The task is to find, among 11 crystals that contain arsenic, a crystal whose band gap is 4.2 eV within 0.1 eV. We use GLLB-SC in GPAW 26.7.0 and calculate one candidate after the other. The atomic positions and cell shapes were relaxed with r2SCAN first.

We already know the mean atomic mass of all candidates. They are listed below.

```
candidate   structure  mean atomic mass (u)
MgCdSi2As4        I-4                  61.6
SiSnPb2As4        I-4                 107.6
CdAs2          I4_122                  87.4
GaBAs2            R3m                  57.6
KAs4IO6        P6/mmm                  46.8
FeAs2            Pnnm                  68.6
CdSiAs2         I-42d                  72.6
AlIn3As4        P-43m                  83.9
SrAs2C           R-3m                  62.4
Al2AsP         Pmn2_1                  40.0
BaMg2AsP         P3m1                  58.4
```

To choose the next candidate, we use a trend seen in earlier results for crystals that contain arsenic: those with a higher mean atomic mass mostly have a smaller band gap.

Starting with MgCdSi2As4, we get a band gap of 2.1 eV. That is too low, so the next candidate should have a lower mean atomic mass: KAs4IO6, with 46.8 u. It gives 4.2 eV. That is close enough to the target of 4.2 eV, so the search ends with this crystal after two runs.